Searching crystals with the zinc-blende structure for a target lattice parameter a

The target is a lattice parameter a of 6.0634 Å, within 0.0700 Å. There are 9 crystals with the zinc-blende structure to choose from. Candidates are calculated one by one, using PBE in VASP. The mean atomic mass is already available for all candidates. The table gives it.

```
candidate	mean atomic mass (u)
LaAs	106.9
NaSb	72.4
BeSe	44.0
InSb	118.3
AlAs	51.0
TiAs	61.4
MnSi	41.5
BN	12.4
InP	72.9
```

For crystals with the zinc-blende structure, earlier results link two properties. When the mean atomic mass is higher, the lattice parameter a is mostly larger. The search follows this trend. Start with AlAs. The calculation gives 5.7322 Å. That is too low. So the next crystal should have a higher mean atomic mass. The choice is TiAs, with a mean atomic mass of 61.4 u. It gives 5.7649 Å. Too low. The next candidate needs a higher mean atomic mass. That is NaSb, at 72.4 u. Its result is 6.9893 Å. In all, three runs were made. None of them gave the wanted crystal. By the rule that guided the search, its mean atomic mass should be between 61.4 u and 72.4 u. No untried candidate has a mean atomic mass in that range. The closest value, 5.7649 Å, was found for TiAs.